This memo tracks a search: for NiSb (NiAs type), what strain along [0001] under uniaxial stress brings the mean nearest-neighbour distance to 2.5525 Å within 0.0030 Å? Each run uses PBEsol in VASP. For this study, runs are limited to -2, -1, 0, +1 and +2 %, with nothing in between.

First up is 0 %, giving 2.5654 Å. So far the result is too high. We know that stretching a crystal usually moves its atoms apart, so that points to -2 % as the next setting. It gives 2.5404 Å. A straight line through the last two runs reaches the target at about -1.0 %. The nearest available setting is -1 %, which gives 2.5529 Å. Good enough: it is inside the tolerance band around 2.5525 Å, so no further runs are needed.